### Matching a wanted volume per atom among crystals of space group P3m1

Among 13 crystals of space group P3m1, I looked for a volume per atom of 23.8 Å³ to within 0.6 Å³, calculating one candidate at a time with LDA in SIESTA 5.4.2. The mean atomic mass is already known for all candidates, as listed here:

```
candidate   mean atomic mass (u)
Pd3TeSe5                   93.52
ZnPbSeS                    95.90
BaCd2SbP                  102.98
W2MoS6                     72.89
Zn3CdO4                    46.57
GeTeSe                     93.07
TiSnSe2S2                  64.77
Zn3CdS4                    54.60
InAlN2                     42.45
ZrGeSnC                    73.64
Al2CuGeTe5                 92.02
ZnHgTeS                   106.41
ZnCdHgTe3                 126.86
```

Among crystals of space group P3m1, earlier results suggest that a higher mean atomic mass mostly goes with a larger volume per atom. That gave me a way to choose.

The search opens with ZnCdHgTe3, whose volume per atom turns out to be 30.7 Å³. Since the value is too high, I chose ZnPbSeS, with a mean atomic mass of 95.90 u, which is lower. The result is 27.4 Å³. A straight line through the last two results puts the target at a mean atomic mass of about 62.13 u. Of the remaining candidates, TiSnSe2S2 comes nearest (64.77 u), and it gives 21.7 Å³. Fitting a straight line to the last two results suggests a mean atomic mass of about 76.24 u. The nearest remaining candidate, ZrGeSnC with 73.64 u, gives 19.7 Å³. With ZrGeSnC, the value went the wrong way despite the rule of thumb. Clearly the mean atomic mass is not the whole story, and the search continues. Since the value is too low, I chose Al2CuGeTe5, with a mean atomic mass of 92.02 u, which is higher. The result is 24.1 Å³. This is the crystal I was looking for, and the search ends after five runs.